The question is which biaxial strain in the (001) plane brings the mean nearest-neighbour distance of MgZn4CdO6 (P2/m) to 2.1309 Å, within 0.0010 Å. It is answered by PBEsol calculations carried out with VASP. Runs are available at -1.6, -0.8, 0, +0.8 and +1.6 % and at no intermediate or further settings.

The run at -1.6 % is the first and gives 2.1246 Å. The result so far is too low. Since stretching a crystal usually moves its atoms apart, the next run used -0.8 %, which gave 2.1308 Å. This meets the target: at -0.8 %, the value is 2.1308 Å.